### Finding the strain along [100] under uniaxial stress that gives MnCoNi2 (Pmmm) the wanted volume per atom

This section looks for the strain along [100] under uniaxial stress that brings the volume per atom of MnCoNi2 (Pmmm) to 11.137 Å³ within 0.004 Å³. Each run is a SevenNet-0 calculation in SevenNet 0.13.0. Calculations are limited to this set: -1, -0.5, 0, +0.5 and +1 %.

At 0 %, our first calculation gives 11.116 Å³.

We know that stretching a crystal usually gives it more volume. With the current value too low, that points towards +1 %, and the run there gives 11.156 Å³.

Drawing a straight line through the last two results, the target lies near +0.53 %. The nearest available setting, +0.5 %, gives 11.135 Å³.

The result lies within the tolerance, which completes the search.